The aim of this search is to find which of 10 crystals of space group C2/m has a volume per atom of 16.2 Å³, within 0.5 Å³. The volume per atom is calculated with r2SCAN in VASP 6.6.1 for one candidate at a time. The table below lists the candidates together with their mean atomic mass, which is already known.

```
candidate   mean atomic mass (u)
ScGaIn2N4                     50
Sc5Al3N8                      26
CaTiPd4P4                     64
NbMoO4                        42
Ag4TeSe2S3                    81
TaPt5                        193
V3IrO8                        39
Ca4RhIrO8                     42
Au3BiSe4                     139
Pb5Se3S2                     134
```

Earlier results for crystals of space group C2/m indicate that a higher mean atomic mass mostly goes together with a larger volume per atom. The choice of candidates was based on this. The search begins with NbMoO4, for which the calculation gives 11.4 Å³. The value falls short of the target, and the search therefore moves to a higher mean atomic mass. For CaTiPd4P4, with a mean atomic mass of 64 u, the result is 15.9 Å³. With this result the search is complete: this crystal is the one that was looked for, and it took two runs to find it.